Setting the minimum direct gap of BaSrSb4O12 (P2/m) by means of strain along [100] under uniaxial stress

The task is to find the strain along [100] under uniaxial stress at which the minimum direct gap of BaSrSb4O12 (P2/m) reaches 2.80 eV, within 0.01 eV. Calculations with vdW-DF2 in SIESTA answer this. A prior relaxation with PBEsol provided the structures for these calculations. Calculations are available only at 0, +0.75, +1.5 and +2.25 %.

Run 1 is at 0 % and gives 2.93 eV. A value that is too high came from the first run. That run used a setting at the end of the range. The remaining candidates all lie on one side. +1.5 % comes next. The result is 2.85 eV. By a straight line through the last two results, the target lies at about +2.44 %. Of the available settings, +2.25 % is nearest. It yields 2.80 eV. The target of 2.80 eV is reached within the tolerance. The search ends after three runs.